**Which of the crystals of space group Pm has the wanted band gap**

There are 11 crystals of space group Pm to choose from. The target is a band gap of 3.60 eV, with a tolerance of 0.09 eV. The candidates are calculated one after another with HSE06@PBE in GPAW. A relaxation with PBEsol was done first. The calculations here use the resulting structures. The mean atomic mass is already known for every candidate. It is listed in the table below.

| candidate | mean atomic mass (u) |
|---|---|
| Al2InBN4 | 29.45 |
| AlGa5As6 | 68.76 |
| Al4SnPbO8 | 40.13 |
| Ag6MoGeS8 | 67.02 |
| TaNbO5 | 50.55 |
| YAl3Ga3InN8 | 37.87 |
| TaNbAs2O8 | 45.97 |
| Zn3CdSO3 | 48.58 |
| GaAlP2 | 39.66 |
| AlGaIn2O6 | 42.23 |
| Ga3AlN4 | 36.52 |

Earlier results for crystals of space group Pm show a trend. Those with a higher mean atomic mass mostly have a smaller band gap. We use this to guide the choice. The first crystal to be calculated is YAl3Ga3InN8. It gives 3.12 eV. This result is too low. So the next candidate should have a lower mean atomic mass. I chose Al2InBN4, with a mean atomic mass of 29.45 u. It gives 3.53 eV. The result lies within the tolerance. This crystal is the answer, found after two runs.